The volume per atom of GaInN2 (Pmc2_1) as a function of share of N replaced by As

The aim was to find the share of N replaced by As at which the volume per atom of GaInN2 (Pmc2_1) came to 15.55 Å³, within 0.60 Å³. The runs used PET-MAD-S 1.6 in UPET. Only a fixed set of settings was available for the simulations: 0, 25, 50, 75 and 100 %.

The first run, at 0 %, gave 13.33 Å³. An extreme setting opened the search and produced a value below the target. The next step therefore went the only way left, to 25 %, where the result was 15.81 Å³. With that, the target of 15.55 Å³ was met, and the search stopped.